Which biaxial strain in the (110) plane brings the in-plane stress of MgCdCo4O8 (F-43m) to a set value?

Which biaxial strain in the (110) plane gives MgCdCo4O8 (F-43m) an in-plane stress of −2.10 GPa, to within 0.40 GPa? Runs with PBE in VASP 6.6.1 settle the question. You can run the calculation only at -1.5, -0.75, +0.75 and +1.5 %.

You start at +1.5 % and obtain 4.32 GPa. So far the result is too high. We know that more stretching needs more tensile stress. This tells us which side to search, and the next run uses −0.75 %, which gives −2.18 GPa. With this result the search is complete. An interpolation between the runs puts exactly −2.10 GPa at about −0.722 %.